The band gap of crystals that contain gallium and a search for a target value

This search covers 13 crystals that contain gallium. The target band gap is 2.10 eV, with a tolerance of 0.08 eV. One candidate at a time is calculated with LDA, using VASP 6.6.1. The following table lists the mean nearest-neighbour distance of the candidates. Each value is taken from earlier calculations.

| candidate | mean nearest-neighbour distance (Å) |
|---|---|
| Sc2AlGaIn2N6 (C2) | 2.1142 |
| YGa6Fe6 (Immm) | 2.4886 |
| AlGa5Sb4As2 (C222) | 2.5454 |
| Ga3SbAs2 (P3m1) | 2.4588 |
| Al2Ga2PN3 (I-42m) | 1.9809 |
| GaAlN2 (P-6m2) | 1.8975 |
| Ga2In3As2P3 (Imm2) | 2.4551 |
| GaAgTe2 (I-42d) | 2.6384 |
| Al3Ga5As5P3 (P3m1) | 2.3889 |
| GaSn2 (fluorite) | 2.9181 |
| GaS (P6_3/mmc) | 2.3104 |
| GaAuSb (P4/nmm) | 2.6325 |
| GaInSb2 (Pmn2_1) | 2.6642 |

For crystals that contain gallium, earlier results link mean nearest-neighbour distance and band gap. When the mean nearest-neighbour distance is larger, the band gap is mostly smaller. This guides the search.

First, Ga2In3As2P3 is calculated. Its band gap is 0.33 eV. Since the result is too low, the next candidate has a smaller mean nearest-neighbour distance. It is GaAlN2, whose mean nearest-neighbour distance is 1.8975 Å. The calculation gives 2.07 eV. The value meets the target of 2.10 eV. The search ends with this crystal.